### A survey of crystals of space group C2 for a chosen band gap

To find which of 12 crystals of space group C2 reaches a band gap of 0.69 eV within 0.10 eV, the candidates are calculated one after another with VASP at the r2SCAN level. For all candidates the mean atomic mass is available in advance, as the following table shows.

```
candidate      mean atomic mass (u)
CdAg2SnTe2Se2                 107.5
Si4Se7S                        58.1
Al8Sb4As3P                     59.9
Ge4Se7S                        72.9
Ga3InCd2S8                     57.5
Nb4As3P                        78.4
Sn4Se7S                        88.3
MgGe3O7                        32.2
Nb4AsP3                        67.4
Sc2In2N3F3                     41.9
ZrSnO4                         45.7
Al3Mo3Si2Ge                    55.3
```

For crystals of space group C2, earlier results show that the mean atomic mass and the band gap mostly move in opposite directions, with a higher mean atomic mass usually coinciding with a smaller band gap, and the search made use of this.

Si4Se7S is taken as the first candidate and yields 2.87 eV. Too high a result leads next to Sn4Se7S, whose mean atomic mass of 88.3 u is higher, and the calculation gives 1.75 eV. The value lies above the target, which points to a candidate whose mean atomic mass is higher. For CdAg2SnTe2Se2, with 107.5 u, the result is 0.31 eV. Taken together, the results obtained so far and the rule that guided the search place the desired crystal at a mean atomic mass between 88.3 u and 107.5 u, yet none of the untried candidates falls within that window. The closest value came from CdAg2SnTe2Se2, at 0.31 eV.